Goal: a density of 3.93 g/cm³ for Si5Ge2C3 (Imm2), within 0.01 g/cm³, set by pressure. All runs are LDA calculations in the unnamed plane-wave code. The answer must come from runs at 0, 1.5, 3 and 6 GPa, since these are the only settings that can be computed.

Run 1 is at 0 GPa: 3.77 g/cm³. The current value is too low, and pressure raises the density. The search therefore moves to 3 GPa. The result there is 3.85 g/cm³.

A straight-line estimate gives about 6.0 GPa. The nearest setting, 6 GPa, yields 3.93 g/cm³. The result lies within the tolerance, and no further runs are needed.